**Which biaxial strain in the (001) plane brings Cr6InSi (Pm-3) to the wanted density of states near the Fermi level?**

Our target is a density of states near the Fermi level of 0.588 states/eV per atom for Cr6InSi (Pm-3), within 0.004 states/eV per atom. We vary the biaxial strain in the (001) plane and calculate each setting with r2SCAN+rVV10 in VASP 6.6.1. We relax the crystal structures with r2SCAN before these calculations. We restrict the search to -2, -1, 0, +1 and +2 %, since the setup allows runs at these settings only.

We begin with a run at 0 %, which gives 0.608 states/eV per atom.

This is too high, and one run does not show which way to go, so we make a second run at +1 %. It gives 0.636 states/eV per atom.

The last two runs define a straight line that meets the target at roughly -0.7 %. We take -1 %, the nearest available setting, and obtain 0.591 states/eV per atom.

This lies within the tolerance, and the search closes after three runs.